For TiO2 (P4_2/mnm), the strain along [001] under uniaxial stress is sought that yields a mean nearest-neighbour distance of 1.9389 Å, with a tolerance of 0.0010 Å. Answers are obtained from PET-OMAD-S calculations carried out with UPET. The available runs are restricted to settings of -1, 0, +1 and +2 %.

A first calculation is made at 0 %, giving 1.9417 Å. The current value is too high. As stretching a crystal usually moves its atoms apart, the appropriate next setting is −1 %, for which the calculation returned 1.9343 Å. No available setting meets the target of 1.9389 Å within the tolerance. The adjacent settings −1 % and 0 % bracket it, and the nearer result is that of 0 %, namely 1.9417 Å. A straight line between the two results would reach the target near −0.4 %.